Which of 15 crystals that contain oxygen has an effective electron mass of 1.79 mₑ, within 0.05 mₑ, is settled here by calculating the candidates one after another with PBEsol in SIESTA. Relaxed structures were taken from a prior step with PBE.

The table below lists the band gap of each candidate, taken from earlier calculations.

```
candidate,structure,band gap (eV)
RbLaZrHfO6,Amm2,3.1
Sr4Zr3SnO12,P4/m,3.6
ScGa3O6,P-3m1,2.0
Sc3Zn2GaO8,R-3m,2.8
AlGa2InO6,R3,2.3
RbLaZrHfO6,Cm,3.1
Sr2Bi2BrClO4,Amm2,3.2
Ga3InO6,Cm,1.2
ScIn3O6,P-3m1,1.0
La2AlGaO6,R-3,4.3
SrLiLaHf3O9,P3m1,3.4
Zn2In2CdO6,R3m,0.4
ScAl2InO6,R3,3.3
Si3SnO8,Pmm2,2.9
MgZnSiGeO6,R3,3.3
```

For crystals that contain oxygen, earlier results indicate that a larger band gap usually comes with a larger effective electron mass. The search uses this as a guide. The first candidate is AlGa2InO6, with an effective electron mass of 0.23 mₑ. With the value too low, La2AlGaO6 follows, having a larger band gap of 4.3 eV. It gives 1.76 mₑ. With this result inside the tolerance, the search among crystals ends after two runs.